## Screening of crystals that contain indium by maximum zone-centre phonon frequency without LO shift

This section describes a search among 11 crystals that contain indium for a maximum zone-centre phonon frequency without LO shift of 663.2 cm⁻¹, with a tolerance of 20.0 cm⁻¹. Calculations are performed with PET-OMAD-S+D3(BJ) in UPET 0.3.1, one candidate at a time.

The following table gives the known mean atomic mass of every candidate.

```
candidate	structure	mean atomic mass (u)
GaIn2AsN2	Imm2	67
AlGaIn2Sb4	R3m	102
Al4In3As4P3	R3m	60
NaInCd2Se4	I-42m	85
ScAl2InN4	P-42m	34
InSb	wurtzite	118
ScAlIn2N4	Cm	45
InAs	wurtzite	95
GaIn4Sb2As3	Cm	100
Al4In3As6N	R3m	65
Y2ScInN4	I4/mmm	49
```

Earlier results for crystals that contain indium show that those with a higher mean atomic mass mostly have a lower maximum zone-centre phonon frequency without LO shift. This is used to guide the choice of candidates.

1. The first candidate is Al4In3As4P3, for which a maximum zone-centre phonon frequency without LO shift of 390.8 cm⁻¹ is obtained.
2. A lower mean atomic mass is sought in the next candidate because the last result lies below the target. This leads to ScAl2InN4, with 34 u, which gives 671.6 cm⁻¹.

This crystal is therefore accepted as the one looked for, and the search is concluded.